At which strain along [001] under uniaxial stress does the transverse strain of Y2SiGeO7 (Cm) reach -0.503 %, within 0.050 %? We answer this with PBE calculations in VASP. We can run calculations at -1.5, -0.75, +0.75 and +1.5 %, and at no other settings.

The search begins at +0.75 %, with a result of -0.252 %.

So far the value is too high. Since a crystal that is stretched in one direction usually shrinks across it, the next run moves to the side that this points to, with +1.5 %, and gives -0.500 %. With the result inside the tolerance around the target of -0.503 %, the search is complete.